The question is which of 9 crystals that contain oxygen has a minimum direct gap of 7.37 eV, within 0.20 eV. The minimum direct gap is calculated for one candidate at a time with PBE0 in the unnamed plane-wave code.

Known values of the mean atomic mass for the candidates are as follows.

| candidate | structure | mean atomic mass (u) |
|---|---|---|
| CaTiO3 | R-3 | 27.2 |
| Ca2SiO4 | I4/mmm | 24.6 |
| CaSnO3 | R-3 | 41.4 |
| W2SO5 | P4mm | 60.0 |
| ZnO | R3m | 40.7 |
| CdO | R3m | 64.2 |
| Bi2SeO2 | I4/mmm | 105.8 |
| CaGeO3 | R-3 | 32.1 |
| CaPbO3 | R-3 | 59.1 |

Among crystals that contain oxygen, a higher mean atomic mass has mostly gone with a smaller minimum direct gap in earlier results, and the choice is made accordingly. Starting with CaPbO3, one obtains 3.91 eV. Too low a result calls for a lower mean atomic mass. The candidate Ca2SiO4, at 24.6 u, gives 7.71 eV. Joining the two most recent results by a straight line indicates a mean atomic mass of about 27.7 u. Among those left, CaTiO3 (27.2 u) lies nearest and gives 6.26 eV. The three runs made did not yield the wanted crystal. Its mean atomic mass is expected to lie between 24.6 u and 27.2 u, an estimate based on the results so far and on the rule that directed the search. Every untried candidate lies outside this interval. The closest value obtained was 7.71 eV, for Ca2SiO4.